**The effective hole mass of crystals that contain silver and the search for a given value**

Among 10 crystals that contain silver, I looked for one with an effective hole mass of 0.55 mₑ, within 0.03 mₑ, calculating the effective hole mass with r2SCAN in VASP for one candidate at a time. As a starting point, here are the band gaps of the candidates from earlier calculations.

| candidate | structure | band gap (eV) |
|---|---|---|
| LiTa2AgO6 | Cmmm | 1.93 |
| Na3AgO | Pm-3m | 0.60 |
| Ag2HgSiTe3S | Cm | 0.63 |
| Cs2InAgCl2F4 | I4/mmm | 2.64 |
| CdCuAgSiTe4 | I-4 | 0.62 |
| Li2AgSbBr6 | Fm-3m | 1.01 |
| CsRbAgSbCl6 | F-43m | 1.59 |
| Ag3AsS3 | R3c | 1.33 |
| ZnAg2SiTe4 | I-4 | 1.06 |
| Ga2AgAuS4 | I-4 | 0.90 |

Among crystals that contain silver, a larger band gap has mostly gone together with a larger effective hole mass in earlier results, and this guided the search.

I began with Ag2HgSiTe3S, whose effective hole mass came out as 0.23 mₑ. The result being too low, the next candidate was Ag3AsS3, which has a larger band gap (1.33 eV). It gave 0.55 mₑ. That result identifies the crystal I was looking for, and no further candidates were examined.